# Selecting from crystals that contain cadmium by mean nearest-neighbour distance

This section looks for a crystal among 14 crystals that contain cadmium whose mean nearest-neighbour distance is 2.174 Å, within 0.040 Å. Candidates are calculated one after another with PBE in VASP 6.6.1. Known values of mean atomic mass for all candidates are listed here.

```
candidate	structure	mean atomic mass (u)
Ti4ZnCd	Cmmm	61.54
Cd2PbSe2S	P-3m1	103.67
Cd2AsI	R-3m	106.66
CdSb2	Pna2_1	118.64
ZnCdNi4O8	I-4m2	38.61
Cd6Se5S	C2/m	91.78
Cd2AgAuSb2	P-4m2	128.86
SrCdTeO	Cmcm	85.91
Mg5CdTe5Se	P31m	79.24
Zn2Cd2HgSeS4	Cm	76.34
Zn5Cd2SeS6	R3m	58.79
HfTiCd2O6	R3	54.72
Mg3Cd3Cu2O8	Pmm2	41.58
Li3Cd3Ag6Sn4	Cm	92.51
```

Among crystals that contain cadmium, a higher mean atomic mass has mostly gone with a larger mean nearest-neighbour distance in earlier results, and the search uses this as a guide.

A first calculation for HfTiCd2O6 yields a mean nearest-neighbour distance of 2.049 Å. That is too low, so a crystal with a higher mean atomic mass comes next: Ti4ZnCd, with 61.54 u. It gives 2.819 Å. Following a straight line through the previous two results, a mean atomic mass of about 55.83 u should hit the target. The candidate nearest to that is Zn5Cd2SeS6 (58.79 u), giving 2.397 Å. No crystal was found. The search rule, together with the values computed so far, places the wanted mean atomic mass between 54.72 u and 58.79 u. None of the candidates not yet computed lies in this window. For reference, the nearest result was that of HfTiCd2O6: 2.049 Å.